### Zr2Hf3Te5S5 (P3m1): setting the mean nearest-neighbour distance by varying the biaxial strain in the (0001) plane

For Zr2Hf3Te5S5 (P3m1), the biaxial strain in the (0001) plane is sought at which the mean nearest-neighbour distance comes to 2.684 Å (within 0.001 Å). Calculations with PBE+D3(BJ) in VASP 6.6.1 were used for this. Apart from 0, +0.5, +1 and +1.5 %, no settings are accessible to the runs.

The first run, at 0 %, gives 2.677 Å. The value so far is too low. Since stretching a crystal usually moves its atoms apart, the next run uses +0.5 %, which gives 2.680 Å. A linear estimate from the last two runs puts the target at about +1.17 %. The closest setting available, +1 %, was used and gives 2.684 Å. This falls within the tolerance, so the search is complete after three runs.

The table below lists every run mentioned above, in the sequence in which the runs were made.

| strain (%) | mean nearest-neighbour distance (Å) |
|---|---|
| 0 | 2.677 |
| 0.5 | 2.680 |
| 1 | 2.684 |